**Screening crystals of space group Cm for a prescribed density**

Which of 12 crystals of space group Cm has a density of 3.8 g/cm³, within 0.1 g/cm³? Candidates are calculated one at a time with SevenNet-0+D3(BJ) in SevenNet. The table gives the known mean atomic mass for every candidate.

```
candidate      mean atomic mass (u)
ZnCd2HgTe4                   125.15
WMoTe4                       131.70
GaIn4Sb3As2                  104.41
Mg2Zr3TiO10                   33.13
Sb4Te3Se3                    110.68
Mg2ZrTi3O10                   27.71
AlGa3O6                       33.21
AlGa2Tl3TeSe5                108.50
TiSiN2O                       23.99
ZrTi3SO7                      31.57
AlB5AsN5                      18.83
HgCdSe2                      117.74
```

We rely on a trend found in earlier results for crystals of space group Cm. A higher mean atomic mass there mostly comes with a higher density. This trend informs which candidate to try.

The first candidate is GaIn4Sb3As2, with a density of 5.6 g/cm³. This result is too high, so the next candidate should have a lower mean atomic mass. It is Mg2Zr3TiO10, with a mean atomic mass of 33.13 u, and gives 4.2 g/cm³. The value lies above the target. The next choice is TiSiN2O, with a lower mean atomic mass of 23.99 u. It gives 3.0 g/cm³. From a straight line through the last two results, the target lies at a mean atomic mass of about 30.08 u. The next candidate is ZrTi3SO7, with 31.57 u. Its result is 4.0 g/cm³. A straight line through the last two results puts the target at a mean atomic mass of about 30.05 u. Of the remaining candidates, Mg2ZrTi3O10 comes nearest, with 27.71 u. It gives 3.8 g/cm³. The crystal therefore meets the target. No further candidates were examined.